## Finding a crystal with a given maximum zone-centre phonon frequency without LO shift among crystals that contain zinc

Using Quantum ESPRESSO 7.5 with PBEsol, we calculate the maximum zone-centre phonon frequency without LO shift of 13 crystals that contain zinc one at a time, until one reaches 380 cm⁻¹ within 10 cm⁻¹. Known values of the volume per atom, taken from earlier calculations, are given for all candidates in the table.

| candidate | volume per atom (Å³) |
|---|---|
| MgZnO2 (Pmmn) | 9.542 |
| TiZnGaIr (F-43m) | 14.142 |
| MgZnAl4Se8 (F-43m) | 21.535 |
| MgZnCd2O4 (P3m1) | 13.952 |
| MgZn3S4 (P3m1) | 19.957 |
| Hf2ZnSi (P4/mmm) | 17.217 |
| CdZnS2 (P6_3mc) | 21.874 |
| Li2ZnCdP2 (R3m) | 16.757 |
| Zn2GaPN4 (I-4) | 10.557 |
| ZnNiCu2 (P4/mmm) | 11.362 |
| ZnHgSe2 (P6_3mc) | 25.490 |
| ZnCdSeS (R3m) | 23.441 |
| SrZnPF (P4/nmm) | 17.612 |

The choice is guided by earlier results for crystals that contain zinc: where the volume per atom is larger, the maximum zone-centre phonon frequency without LO shift is mostly lower.

For ZnCdSeS, the first candidate, the result is 277 cm⁻¹. The value lies below the target. Next is MgZn3S4, whose volume per atom of 19.957 Å³ is smaller, and it gives 389 cm⁻¹. Here the search ends, since this is the crystal that was looked for.